# Worked example: the biaxial strain in the (001) plane at which Be5Al4Fe2 (C2/m) reaches a given mean nearest-neighbour distance

Worked exercise: using PBE in VASP, determine the biaxial strain in the (001) plane for which the mean nearest-neighbour distance of Be5Al4Fe2 (C2/m) equals 2.325 Å to within 0.002 Å. Runs are available at -1.2, 0, +1.2 and +2.4 % only, so the answer must be sought among these settings.

The opening run is made at 0 %, and it returns 2.306 Å. As the current value is too low and stretching a crystal usually moves its atoms apart, the search moves to +2.4 %. This gives 2.338 Å.

Drawing a straight line through the two most recent results, we expect the target near +1.4 %. We therefore run at +1.2 %, the closest setting to hand, and obtain 2.324 Å. This meets the target of 2.325 Å within the tolerance, and the search ends after three runs.